We searched among 11 crystals of four elements for one with an effective electron mass of 0.44 mₑ, within 0.03 mₑ, calculating the effective electron mass with r2SCAN in VASP 6.6.1 for one candidate at a time. All calculations were performed on structures that had previously been relaxed with PBE.

The following table gives, for each candidate, the band gap known from earlier calculations.

| candidate | band gap (eV) |
|---|---|
| Al3In3WO12 (R3) | 3.21 |
| La2HfPbO6 (R-3) | 2.87 |
| YScGa2N4 (Cm) | 1.70 |
| Zn2Cd6Se5S3 (Cm) | 1.19 |
| ScTaPb2O6 (Pmm2) | 2.95 |
| Ca2MgCdF8 (Pmm2) | 5.46 |
| Cs2BiPO4 (C2) | 2.16 |
| SrTi2PbO6 (Fm-3m) | 2.25 |
| YBiTeO2 (I4mm) | 1.12 |
| Al2In5As3P4 (R3m) | 0.72 |
| YInPdO4 (I4mm) | 0.35 |

For crystals of four elements, a larger band gap has mostly been found alongside a larger effective electron mass in earlier results, which informed the order in which candidates were examined. The first candidate, Al2In5As3P4, gives an effective electron mass of 0.07 mₑ. This is below the target, so we turned to a crystal with a larger band gap, namely YScGa2N4 (1.70 eV), which gives 0.20 mₑ. A straight line through the last two results puts the target at a band gap of about 3.51 eV. Of the candidates left, Al3In3WO12 comes nearest, with 3.21 eV. It gives 0.37 mₑ. As the value lies below the target, the search continued with Ca2MgCdF8, which has a larger band gap of 5.46 eV and gives 0.63 mₑ. With the aim of reaching 0.44 mₑ, the search was guided by a rule that, together with the values computed so far, narrows the band gap of the wanted crystal to between 3.21 eV and 5.46 eV. Since no candidate left untried has a band gap in this window, the search stops at this point. In four runs, the nearest value was 0.37 mₑ, found for Al3In3WO12.